We sought the pressure at which the mean nearest-neighbour distance of CaLi2SiO4 (I-42m) reaches 1.8054 Å, within 0.0010 Å, using PBEsol calculations in the unnamed code. Only the settings 0, 2.5, 5, 7.5 and 10 GPa are accessible in the present set of runs.

At 0 GPa, the initial calculation yields 1.8139 Å.

At this stage the result was too high. It is known that pressure usually brings the atoms closer together, so 2.5 GPa was chosen next, giving 1.8058 Å. Since this result is within the tolerance, no further runs were needed. In total, the search took two runs.